Density of WMoN (I4_1md) as a function of strain along [110] under uniaxial stress

The strain along [110] under uniaxial stress at which the density of WMoN (I4_1md) equals 13.60 g/cm³, to within 0.01 g/cm³, is found by calculations in UPET 0.3.1 with PET-MAD-S 1.6. The set of settings for which results can be obtained is limited to -2, -1, 0, +1 and +2 %.

At 0 %, the first run yields 13.56 g/cm³. The last result is too low, and stretching a crystal usually lowers its density. Accordingly, -2 % is tried next. It yields 13.64 g/cm³. A line through the last two points meets the target at about -1.0 %. The run at -1 %, the nearest setting, yields 13.60 g/cm³. The tolerance is met, so no further run is needed.

All runs are summarised below, in the order of execution.

```
strain (%),density (g/cm³)
0,13.56
-2,13.64
-1,13.60
```